Tuning the maximum zone-centre phonon frequency without LO shift of Sc2InN3 (P-3m1) by biaxial strain in the (0001) plane

This search aimed to find the biaxial strain in the (0001) plane that brings the maximum zone-centre phonon frequency without LO shift of Sc2InN3 (P-3m1) to 641.53 cm⁻¹, within 2.00 cm⁻¹. All runs used r2SCAN+D3(BJ) in the unnamed plane-wave code. Runs were only possible at 0, +1, +2 and +3 %.

At +3 %, the first calculation gave 605.21 cm⁻¹. After the first run at the end of the range gave too low a value, the only settings left were on one side of it. We ran +1 % next. The result was 629.19 cm⁻¹. A straight line through the last two runs reached the target at about 0.0 %. The nearest available setting was 0 %, which gave 641.45 cm⁻¹. This was close enough to 641.53 cm⁻¹, which ended the search after three runs.